This section searches 11 tellurium-doped crystals for a maximum gap near the Fermi level of 0.44 eV within 0.10 eV. Each candidate is calculated in turn with HSE06 in the unnamed code. Earlier calculations give the distance to the site's neighbours of each candidate, as the following table lists.

| candidate | crystal structure | defect | mean distance to neighbours (Å) |
|---|---|---|---|
| CdGeP2 | I-42d | Te-doped, cell of 40 atoms | 2.77 |
| GeO2 | P3_121 | Te-doped, cell of 27 atoms | 1.95 |
| GaCdSbSe | R3m | Te-doped, cell of 52 atoms | 2.80 |
| In2O3 | R-3c | Te-doped, cell of 40 atoms | 2.18 |
| MgO2 | Pa-3 | Te-doped, cell of 48 atoms | 2.40 |
| MgSnAsP | I2_12_12_1 | Te-doped, cell of 32 atoms | 2.83 |
| MgCd5S6 | P3m1 | Te-doped, cell of 36 atoms | 2.78 |
| Sr2ZnSb2 | Ibam | Te-doped, cell of 30 atoms | 2.94 |
| ZnO | zinc blende | Te-doped, cell of 32 atoms | 2.49 |
| Cd5S4O | I-4m2 | Te-doped, cell of 30 atoms | 2.76 |
| SiO2 | I-42d | Te-doped, cell of 24 atoms | 1.95 |

Among tellurium-doped crystals, a larger distance to the site's neighbours mostly goes with a smaller maximum gap near the Fermi level, according to earlier results. The search uses this to pick the next candidate.

We begin with Te-doped In2O3, which gives 1.63 eV. To bring the result down, we take a crystal with a larger distance to the site's neighbours, namely Te-doped ZnO at 2.49 Å. Its result is 1.61 eV. We continue with Te-doped CdGeP2, whose distance to the site's neighbours is larger at 2.77 Å, because the last result is too high. This yields 1.38 eV. The result is too high. A larger distance to the site's neighbours points to Te-doped Sr2ZnSb2, with 2.94 Å, and the calculation gives 0.43 eV. This crystal is the one the search looks for, so it ends here.